**Minimum direct gap as a criterion for choosing among crystals that contain vanadium**

Among 15 crystals that contain vanadium, one is sought whose minimum direct gap equals 0.791 eV to within 0.070 eV. Candidates are calculated in turn with PBEsol, using the unnamed code.

For each of the candidates, the formation energy is already known from previous calculations and is shown below.

```
candidate,formation energy (eV/atom)
NbVO5 (Cm),-2.492
VBiSe4 (P2_1/m),-0.321
BiVO4 (P4/nbm),-1.964
TaVMoO8 (Cm),-2.354
ScVO4 (I4_1/amd),-2.953
LuYV2O8 (I-4),-3.044
LuVO4 (I4_1/a),-3.020
Ta3VS10 (Pm),-0.639
Ta2NbVO10 (Pmm2),-2.607
V2O5 (Pmmn),-2.324
K2TaVO6 (Amm2),-2.518
VTlO3 (Pbcm),-1.941
VGaC2 (Cm),0.413
Ba2VAlO6 (Pmm2),-2.845
Li2VBiO6 (R3),-1.766
```

Among crystals that contain vanadium, a higher formation energy has generally gone together with a smaller minimum direct gap in earlier results, and the search makes use of this.

The first candidate is Ba2VAlO6, for which the minimum direct gap comes out as 1.143 eV. A higher formation energy is called for, as the last value was too high. For TaVMoO8, with a formation energy of -2.354 eV/atom, the calculation gives 1.526 eV. This runs counter to the guiding tendency: TaVMoO8 is further from the target than before. The formation energy accounts for the result only in part, and the search continues. A higher formation energy is called for, as the last value was too high. For Li2VBiO6, with a formation energy of -1.766 eV/atom, the calculation gives 1.247 eV. On a linear estimate from the two most recent results, the target corresponds to a formation energy near -0.805 eV/atom. The closest remaining candidate is Ta3VS10, at -0.639 eV/atom. Its result is 0.811 eV. This crystal is the one sought, and the search concludes after four runs.